Which of these 10 crystals that contain phosphorus has a shear modulus of 37.13 GPa, to within 2.00 GPa? To find out, we calculate the shear modulus for one candidate at a time, using SevenNet-l3i5 in SevenNet.

Earlier calculations give us the volume per atom of every candidate. These values are collected in the following table.

```
candidate   structure  volume per atom (Å³)
Nb4As3P            C2                17.463
ZrNiP           P-62m                14.467
AlGa3Sb3P        P3m1                27.331
Th4AsP3Te4      I-42m                26.694
Al2GaIn2P5        R3m                22.902
Al2Ga2PN3          Pm                13.056
MnNiP2          P-3m1                12.533
Ga2In2SbP3         Cm                25.668
Mn3Ni3GeP2        P-6                11.866
Zn3AsP          P-6m2                20.606
```

Earlier results for crystals that contain phosphorus show that those with a larger volume per atom mostly have a lower shear modulus. We can use this to guide our choice among the candidates. To begin, we calculate ZrNiP and obtain a shear modulus of 46.89 GPa. To bring the value down, a crystal with a larger volume per atom is needed. Nb4As3P, with a volume per atom of 17.463 Å³, gives 80.14 GPa. The result for Nb4As3P does not follow the rule of thumb and moves away from the target. So we should not rely on the volume per atom alone. The search continues. To bring the value down, a crystal with a larger volume per atom is needed. Th4AsP3Te4, with a volume per atom of 26.694 Å³, gives 21.45 GPa. If we draw a straight line through the last two results, it reaches the target at a volume per atom of roughly 24.228 Å³. The closest remaining candidate is Al2GaIn2P5 (22.902 Å³), which gives 36.10 GPa. This matches the target of 37.13 GPa, so this crystal is the one we were looking for. The search took four runs.